Which of 13 crystals of three elements has a transverse speed of sound of 1.74 km/s, within 0.08 km/s? To answer this, the transverse speed of sound is calculated for one candidate at a time with PET-OMAD-S in UPET 0.3.1.

Known from earlier calculations, the mean nearest-neighbour distance of the candidates is as follows.

| candidate | structure | mean nearest-neighbour distance (Å) |
|---|---|---|
| NaScPd2 | P4/mmm | 2.814 |
| HfTaSi4 | F222 | 2.583 |
| SrAg2Ge2 | I4/mmm | 2.709 |
| AlIn5As6 | Cm | 2.560 |
| ZnSn4Te5 | I4/mmm | 2.988 |
| Al3As2P | Cm | 2.405 |
| YRh3B | Pm-3m | 2.245 |
| Si7GeSn2 | R3m | 2.397 |
| SrHfO3 | cubic perovskite | 2.218 |
| Al4PN3 | P-43m | 1.994 |
| Ga3AsN2 | I-4m2 | 2.063 |
| Rh2SbSe8 | P-1 | 2.497 |
| HfTiSi4 | F222 | 2.583 |

Among crystals of three elements, a larger mean nearest-neighbour distance has mostly gone with a lower transverse speed of sound in earlier results. The choice of candidate follows this.

First in line is HfTaSi4. Its calculated transverse speed of sound is 3.57 km/s. This is too high, so a crystal with a larger mean nearest-neighbour distance comes next: NaScPd2, whose mean nearest-neighbour distance is 2.814 Å. It gives 1.85 km/s. Too high a result leads to ZnSn4Te5, a candidate with a larger mean nearest-neighbour distance (2.988 Å). The calculation gives 1.77 km/s. With this value inside the tolerance, the search is complete after three runs.